The goal is the pressure that brings the volume per atom of Al4SbPS3 (P-6m2) to 19.45 Å³, with a tolerance of 0.09 Å³. The runs use PBE+D3(BJ) in CP2K 2026.2. For this question, the workflow performs runs at 0, 2, 4 and 8 GPa and at no intermediate setting.

The search begins at 0 GPa, with a result of 20.44 Å³.
The current result is too high, and pressure lowers the volume per atom. The next run therefore uses 2 GPa and yields 19.92 Å³.
The last two runs, joined by a straight line, point to roughly 3.8 GPa. At 4 GPa, the nearest available setting, the result is 19.47 Å³.
This value falls within the tolerance, and the search concludes.